### Tuning the band gap of Tl2SnCl6 (Fm-3m) through the share of Tl replaced by Cs

Aim: find the share of Tl replaced by Cs at which Tl2SnCl6 (Fm-3m) has a band gap of 3.157 eV, within 0.010 eV, using r2SCAN in the unnamed code. Calculations can be done at 0, 25, 50, 75 and 100 % and at no other settings.

A first run at 25 % yields 3.002 eV.

That is too low, and one run does not show which way to go, so a second run follows at 0 %: 2.947 eV.

From the last two runs, a straight line points to about 95 %. Running at the nearest setting, 100 %, gives 3.192 eV.

A straight line through the last two runs reaches the target at about 86 %. The nearest available setting, 75 %, gives 3.130 eV.

The search ends without a match. Of 75 % and 100 %, whose results enclose the target 3.157 eV, 75 % is closer with 3.130 eV, but still outside tolerance. A linear estimate places the target at about 86 %.